I looked for the share of Sn replaced by Ge at which the density of SnTe (rock salt) comes to 6.611 g/cm³, within 0.005 g/cm³, using PBEsol in GPAW 26.7.0. Settings other than 0, 25, 50, 75 and 100 % cannot be run.

At 50 %, the first run gives 6.550 g/cm³. That is too low, and one run does not show which way to go, so the second run is at 0 %. It gives 6.614 g/cm³. The result is within the tolerance. The search is finished after two runs. Between the runs, interpolation gives 6.611 g/cm³ at about 2.3 %.